Search for the share of Al replaced by Ga that gives Al3InO6 (R3) the wanted transverse speed of sound

The aim is to find the share of Al replaced by Ga at which Al3InO6 (R3) has a transverse speed of sound of 4.4 km/s (within 0.1 km/s), using r2SCAN calculations carried out with the unnamed code. Runs are restricted to 0, 33.3, 66.7 and 100 %.

At 66.7 %, the initial value is 3.9 km/s. This is below the target, and since a single run does not show which direction to take, a second run follows at 33.3 %, giving 4.5 km/s. This lies within the tolerance, so the search ends here.